Using PET-OMAD-S in UPET, we look for the share of Mg replaced by Li at which the linear thermal expansion coefficient at 300 K of MgAg (CsCl type) equals 34 ×10⁻⁶/K to within 1 ×10⁻⁶/K. Keep in mind that calculations are available only at 0, 33.3, 66.7 and 100 %, so the answer has to be one of these settings.

A first run at 0 % gives 23 ×10⁻⁶/K. A value that is too low at an extreme setting leaves only one direction open. Accordingly, 66.7 % was examined next, and it gave 29 ×10⁻⁶/K.

Since the last step helped but did not reach the target, we push on to 100 % and get 34 ×10⁻⁶/K. The target is met within the tolerance, and the search is complete.

To close, the table shows all runs in the order in which they were made.

```
share replaced (%)  linear thermal expansion at 300 K (×10⁻⁶/K)
0                                                            23
66.7                                                         29
100                                                          34
```